The extinction coefficient at 193 nm of SiSbTe3 (R-3) was to be brought to 1.967, within 0.030, by choice of the share of Te replaced by S. The runs used r2SCAN+D3(BJ) in VASP. The set of settings was fixed in advance at 0, 33.3, 50, 83.3 and 100 %, so runs could be made at these values only.

A first run at 83.3 % gave 1.677.

The result fell short of the target, but a single run gave no direction. A second run at 33.3 % gave 1.950.

The result fell within the tolerance, and no further runs were needed.